Which of 11 crystals of space group P4/mmm reaches a phonon-limited resistivity at 300 K of 7 μΩ cm, within 1 μΩ cm? Each candidate is calculated in turn with r2SCAN in the unnamed code. The table below lists the Fermi velocity of every candidate, taken from earlier calculations.

<table>
<tr><th>candidate</th><th>mean Fermi velocity (×10⁵ m/s)</th></tr>
<tr><td>Al2Ir</td><td>9.7</td></tr>
<tr><td>MgNbPt2</td><td>6.2</td></tr>
<tr><td>Ti2AlW</td><td>4.2</td></tr>
<tr><td>NbAlRu2</td><td>4.8</td></tr>
<tr><td>Ti2AlMo</td><td>3.8</td></tr>
<tr><td>NbNi2Rh</td><td>2.5</td></tr>
<tr><td>Ti2NiMo</td><td>3.2</td></tr>
<tr><td>AlGaNi2</td><td>7.1</td></tr>
<tr><td>NbAlMo2</td><td>3.9</td></tr>
<tr><td>Ti2AlRu</td><td>2.4</td></tr>
<tr><td>Ti2CuW</td><td>3.4</td></tr>
</table>

Among crystals of space group P4/mmm, a higher Fermi velocity has mostly come with a lower phonon-limited resistivity at 300 K in earlier results, which guides the selection.

The calculation for Ti2NiMo, taken first, yields 30 μΩ cm. Since the result lies above the target, the next candidate should have a higher Fermi velocity. The choice is AlGaNi2 (7.1 ×10⁵ m/s), giving 8 μΩ cm. With this value inside the tolerance, the search is complete after two runs.